To find which of 11 crystals of space group Pmc2_1 has a density of 6.3 g/cm³ within 0.3 g/cm³, I calculated the candidates one by one using UPET 0.3.1 at the PET-OMAD-S level. Below, each candidate is listed with its mean atomic mass, which is already known.

| candidate | mean atomic mass (u) |
|---|---|
| Ga3AlN4 | 36.52 |
| LuNbSi2 | 81.01 |
| Ti2SiC | 33.96 |
| IrRuGe2 | 109.64 |
| Zr2SiC | 55.64 |
| Hf2SiC | 99.27 |
| SrTiSi2 | 47.91 |
| Zn3MoN4 | 43.51 |
| ZnCdTe2 | 108.25 |
| CoCuSi2 | 44.66 |
| TiPt2Si | 116.53 |

The choice was guided by earlier results for crystals of space group Pmc2_1, in which a higher mean atomic mass mostly came with a higher density.

I began with TiPt2Si, which gave 13.0 g/cm³. To bring the value down, I chose SrTiSi2, whose mean atomic mass is lower at 47.91 u. Its result was 3.7 g/cm³. With the result too low, a higher mean atomic mass was called for, and LuNbSi2 (81.01 u) came next, giving 8.0 g/cm³. With the result too high, a lower mean atomic mass was called for, and Zr2SiC (55.64 u) came next, giving 6.5 g/cm³. That places the crystal within the tolerance, and the search among the candidates ended there.